## Band gap of Ga3InSeS3 (P3m1) versus biaxial strain in the (0001) plane: search for a target value

Target: a band gap of 1.818 eV for Ga3InSeS3 (P3m1), within 0.030 eV. The biaxial strain in the (0001) plane is varied, and each run is calculated with G0W0@PBE in VASP. The underlying structures come from a prior relaxation with PBE+D3(BJ). The available settings are limited to -0.8, 0, +0.8 and +1.6 %.

The run at 0 % comes first and gives 2.014 eV. This lies above the target. To find the direction, a second run is made at -0.8 %, which gives 2.163 eV. A straight line through the two latest results meets the target near +1.05 %, so +0.8 % is run next. It gives 1.828 eV. This lies within the tolerance, and the search is complete.